### Finding the thickness of a film with (10-10) faces that sets the band gap of Mg2SnS3 (P-3m1)

We look for the thickness of a film with (10-10) faces at which Mg2SnS3 (P-3m1) has a band gap of 1.051 eV. A deviation of up to 0.070 eV is accepted. Each run is an r2SCAN+D3(BJ) calculation with the unnamed plane-wave code. Runs can be done at 6.6, 9.8, 13.1 and 16.4 Å and nowhere else. Any answer has to come from one of these settings.

At 9.8 Å, the first calculation gives 1.267 eV. Too high so far. We do not yet know which way to move, so we test 13.1 Å. This gives 1.264 eV.

The last change helped but did not reach the target. We go further, to 16.4 Å, and get 1.050 eV. That is close enough to 1.051 eV. We stop after three runs.